Calculations with PBEsol, run in the unnamed code, are used to find the biaxial strain in the (11-20) plane that gives Si4GeSn5 (R3m) an in-plane stress of −2.08 GPa within 0.20 GPa. Only the settings -2, -1, +1 and +2 % are available for runs.

A first run is made at +1 %. It gives 0.87 GPa. As more stretching needs more tensile stress, and the present result is too high, the setting −1 % lies on the appropriate side. Its run gives −0.96 GPa. From a straight line through the last two points, about −2.2 % is expected to meet the target. The nearest setting is −2 %, and it gives −2.09 GPa. This value meets the tolerance, and no further runs are needed.

All runs described above are listed below in the order in which they were made.

| strain (%) | in-plane stress (GPa) |
|---|---|
| 1 | 0.87 |
| −1 | −0.96 |
| −2 | −2.09 |